Among 10 crystals that contain oxygen, one with an effective electron mass of 0.352 mₑ is sought. The tolerance is 0.010 mₑ. Calculations run one by one with VASP and r2SCAN+D3(BJ). Relaxation of the structures was done separately, with PBEsol. The band gap of every candidate is known from earlier calculations. It is listed below.

```
candidate   structure  band gap (eV)
MgSiO3           C2/m           5.42
SiGeSnCO8        Imm2           2.67
Ge2CO6           C222           4.17
SiGeSn2O8        Cmm2           2.15
SiGe3O8           R-3           2.27
Sn3PbO8          Cmmm           0.72
SrCaO2           Pnma           3.72
Mg2Zn3O5         Imm2           2.11
SrCaSn2O6       Fm-3m           2.42
La3Al3N2O6         Cm           2.93
```

Earlier results for crystals that contain oxygen show a trend. Those with a larger band gap mostly have a larger effective electron mass. This guides the choice of candidate. First, SiGeSnCO8 is calculated. It gives 0.386 mₑ. This is above the target. The next candidate should have a smaller band gap. The choice is SiGe3O8 (2.27 eV), which gives 0.235 mₑ. The last two results, joined by a straight line, suggest a band gap of about 2.58 eV. Among those left, SrCaSn2O6 (2.42 eV) is closest, and it gives 0.237 mₑ. The search ends without a match. The results so far and the rule that guided the search place the wanted band gap between 2.42 eV and 2.67 eV. No untried candidate has a band gap in that range. The closest result was that of SiGeSnCO8, at 0.386 mₑ.